### Dependence of the minimum direct gap of Y3Sc3InN7 (R3m) on biaxial strain in the (0001) plane

Calculations with PBEsol in VASP 6.6.1 serve to find the biaxial strain in the (0001) plane that brings the minimum direct gap of Y3Sc3InN7 (R3m) to 0.880 eV, to within 0.009 eV. Calculations are available only at -1.5, -0.75, 0, +0.75 and +1.5 %, so the answer must be chosen from these settings.

The search begins at 0 % with a value of 0.817 eV. The result lies below the target, but one run cannot tell which way the setting should move. A run at -0.75 % gives 0.766 eV. A linear estimate places the target at about +0.93 %. At +0.75 %, the nearest available setting, the result is 0.864 eV. Moving on in the same direction to +1.5 % gives 0.908 eV, since the previous step had not gone far enough. The target of 0.880 eV falls between the results for the neighbouring settings +0.75 % and +1.5 %, yet both miss it by more than the tolerance. The nearest result is 0.864 eV for +0.75 %. Linear interpolation places the target at about +1.02 %.

The table that follows gives each run in turn, from first to last.

| strain (%) | minimum direct gap (eV) |
|---|---|
| 0 | 0.817 |
| -0.75 | 0.766 |
| 0.75 | 0.864 |
| 1.5 | 0.908 |